This section determines the biaxial strain in the (100) plane for which the density of ZnAlInTe2S2 (C2) is 4.484 g/cm³ within 0.007 g/cm³. All runs use r2SCAN in VASP 6.6.1. Runs are available at -1.6, -0.8, 0, +0.8 and +1.6 % and at no intermediate or further settings.

A first run at +0.8 % results in 4.468 g/cm³. So far the result is too low. From physics, stretching a crystal usually lowers its density. Accordingly, 0 % was run next, and it gave 4.502 g/cm³. Since 0 % and +0.8 % are neighbours and their results bracket 4.484 g/cm³ without either falling within the tolerance, no setting satisfies the search. The nearest result, 4.468 g/cm³, belongs to +0.8 %. By linear interpolation the target would be reached at about +0.42 %.